Using PBEsol in VASP 6.6.1, we calculate the maximum zone-centre phonon frequency without LO shift of 15 crystals of four elements one by one until we find a maximum zone-centre phonon frequency without LO shift of 425.55 cm⁻¹ within 20.00 cm⁻¹. Previous calculations have already given the mean nearest-neighbour distance of all candidates, summarised below.

| candidate | structure | mean nearest-neighbour distance (Å) |
|---|---|---|
| GaIn4As4P | Imm2 | 2.56 |
| Zn3Hg2SeS4 | R3m | 2.39 |
| Mg4SiSnO8 | F-43m | 1.87 |
| ScTaSn2O6 | P4/mmm | 2.13 |
| Cs2Pb2Br3Cl3 | P-4m2 | 3.09 |
| Rb2InAgCl6 | Fm-3m | 2.76 |
| CaZnSeS | R3m | 2.44 |
| Y2CN2O2 | P-3m1 | 1.79 |
| Li2NbPO6 | R3 | 1.81 |
| Li2HfNiS4 | P2/m | 2.37 |
| Cs2LaAgCl6 | Fm-3m | 2.91 |
| NaLaMg4Sb4 | P2/m | 2.92 |
| Na3LuCdSe4 | P-43m | 2.72 |
| CuSiPS | R3m | 2.16 |
| MgZn2CdSe4 | Cm | 2.49 |

Previous results for crystals of four elements indicate that the maximum zone-centre phonon frequency without LO shift is mostly lower when the mean nearest-neighbour distance is larger. That helps us choose among the candidates.

We start with ScTaSn2O6 and obtain 767.10 cm⁻¹. The value exceeds the target, so CaZnSeS, with a larger mean nearest-neighbour distance of 2.44 Å, comes next and gives 303.46 cm⁻¹. Drawing a straight line through the last two results, we expect the target at a mean nearest-neighbour distance of roughly 2.36 Å. We take Li2HfNiS4 (2.37 Å) and obtain 419.33 cm⁻¹. So this is the crystal we were looking for.